## The lattice parameter c of ZrTa2NbN4 (Cmmm) as a function of pressure, and where it hits the target

We look for the pressure that brings the lattice parameter c of ZrTa2NbN4 (Cmmm) to 3.1810 Å, within 0.0008 Å, calculating each setting with SevenNet-l3i5 in SevenNet 0.13.0. We can only run the calculations at 0, 1.5, 3 and 4.5 GPa.

Run one is at 4.5 GPa. It gives 3.1754 Å. Our value is too low, and pressure usually shortens the lattice parameters. The search therefore moves to 1.5 GPa, where we get 3.1856 Å. The linear estimate from the last two runs puts the target near 2.9 GPa. We run at 3 GPa, the closest setting available, and get 3.1805 Å. That is within the tolerance, and the search ends after three runs.